Target: a volume per atom of 32.335 Å³ for K2BrCl (R-3m), within 0.070 Å³. Variable: biaxial strain in the (0001) plane. Method: PBEsol in VASP. Only the following settings are available: -3, -2, -1 and 0 %.

The first run is at 0 %. It gives 32.778 Å³. Because stretching a crystal usually gives it more volume and the current value is too high, the next setting to try is -2 %. This yields 32.137 Å³. The last two runs define a straight line. It hits the target near -1.4 %. The run at -1 %, the nearest setting, gives 32.467 Å³. No setting reaches 32.335 Å³ within the tolerance. The two neighbouring settings -2 % and -1 % give results on either side of it. Of these, -1 % is closer, with 32.467 Å³. Drawing a straight line between the results gives roughly -1.4 %.